## Search over share of Se replaced by S for a target Debye temperature in CdSe (wurtzite)

At what share of Se replaced by S does the Debye temperature of CdSe (wurtzite) come to 204.3 K, within 2.0 K? To answer this, we ran calculations with PET-OMAD-S in UPET at a sequence of settings. The set of settings we were able to run comprises 0, 16.7, 50, 83.3 and 100 % and nothing else.

Our starting point was 100 %, where the calculation gave 213.3 K. Since the first result was too high and had come from a setting at the edge of the range, every remaining candidate lay on a single side of it. The search moved to 50 %, and this run gave 193.8 K. Following a straight line through the previous two results, we expected to meet the target at about 77 %. The closest available setting, 83.3 %, gave 205.5 K. This lies within the tolerance, so the search ended here after three runs.

For reference, every run mentioned above is collected in the following table in the order it was carried out.

```
share replaced (%),elastic Debye temperature (K)
100,213.3
50,193.8
83.3,205.5
```